## Picking one of the crystals of three elements by its band gap

We want to find, among 8 crystals of three elements, one whose band gap is 4.27 eV to within 0.20 eV. Each candidate is calculated in turn with PBE+D4+U in VASP 6.6.1. Before these calculations, all structures were relaxed with PBE.

The mean atomic mass is already known for every candidate and is listed below.

\begin{tabular}{lrr}
\hline
candidate & structure & mean atomic mass (u) \\
\hline
BaEuO2 & P4/mmm & 80.3 \\
Pr3InC & Pm-3m & 109.9 \\
Pr3ZnC & Pm-3m & 100.0 \\
Pr3CdC & Pm-3m & 109.4 \\
CuSiO3 & Ibam & 27.9 \\
MgSiO3 & Ibam & 20.1 \\
Pr3GaC & Pm-3m & 100.9 \\
ZnSiO3 & Ibam & 28.3 \\
\hline
\end{tabular}

The choice is guided by a pattern seen in earlier results for crystals of three elements: a higher mean atomic mass mostly comes with a smaller band gap.

Starting with Pr3ZnC, the band gap is 0.00 eV. Because the result is too low, we choose MgSiO3 next, whose mean atomic mass of 20.1 u is lower. Its value is 4.34 eV. This crystal therefore fulfils the search, which ends after two runs.